### Search for a target band gap among crystals of space group R3m that contain sulfur

The aim was to find which of 13 crystals of space group R3m that contain sulfur has a band gap of 1.725 eV, within 0.070 eV. Candidates were calculated one after another using PBEsol in FLEUR MaX-R8.1. The crystal structures had been relaxed beforehand with a different method, r2SCAN.

The mean atomic mass of each candidate is already known and is listed below.

| candidate | mean atomic mass (u) |
|---|---|
| Cd5TeSeS3 | 86.5 |
| CuSbS2 | 62.4 |
| Zn3Be2TeS4 | 47.0 |
| Zn5TeSeS3 | 63.0 |
| Zn3Hg2TeS4 | 85.3 |
| Mg2Zn3TeS4 | 50.1 |
| Na3SbSeS3 | 45.7 |
| CdPbTeS | 119.8 |
| ZnBeS2 | 34.6 |
| PtGeTeS | 106.8 |
| Cd5Te2SeS2 | 96.0 |
| Hg5TeSeS3 | 130.6 |
| CrAgS2 | 56.0 |

Earlier results for crystals of space group R3m that contain sulfur show that those with a higher mean atomic mass mostly have a smaller band gap. This trend guides the choice of candidates.

1. The first calculation, for CdPbTeS, gave 0.229 eV.
2. The value was too low. The next candidate, Zn5TeSeS3, has a lower mean atomic mass of 63.0 u, and it gave 0.187 eV.
3. Contrary to the rule of thumb, Zn5TeSeS3 moved the result away from the target. Factors other than the mean atomic mass must also play a part. To raise the result, the next candidate needed a lower mean atomic mass. Na3SbSeS3, with 45.7 u, gave 1.703 eV.

It is therefore the crystal that was looked for. The search required three runs.